Our candidates are 16 crystals that contain indium. The goal is a band gap of 0.799 eV, within 0.080 eV. Each calculation uses r2SCAN in VASP and covers one crystal. The geometry of each crystal was relaxed earlier, using PBEsol.

We do not need to calculate the mean atomic mass. It is known for all candidates:

```
candidate              mean atomic mass (u)
InPtSn (half-Heusler)                 142.9
ScAl2InSb4 (Pmm2)                      87.6
ZnIn6SiN8 (Pm)                         55.9
In3Cu (P6_3/mmc)                      102.0
Ca2YInSe5 (Cmc2_1)                     75.4
AlGaInN3 (P3m1)                        42.3
InCuAgSn (P3m1)                       101.2
Ga2InBiO6 (R3)                         55.9
MnIn2AgSe2S2 (Fmm2)                    76.8
LaInN2 (P4/mmm)                        70.4
Al6Ga4In2As3P9 (P1)                    48.9
InBAsN (R3m)                           53.6
Nb3In (Pm-3n)                          98.4
Al2GaInN4 (P-42m)                      36.8
In5AsP4 (R3m)                          77.3
Y5InN6 (C2/m)                          53.6
```

Earlier results give us a rule of thumb for crystals that contain indium. When the mean atomic mass is higher, the band gap is mostly smaller. This guides which candidate we try. Our first calculation is for Ga2InBiO6. It gives 2.105 eV. The result is too high. We move to a higher mean atomic mass and take Nb3In (98.4 u). It gives 0.000 eV. Draw a straight line through the last two results. It reaches the target near a mean atomic mass of 82.3 u. The closest remaining candidate is In5AsP4 (77.3 u), and it gives 0.783 eV. This is the crystal we were looking for.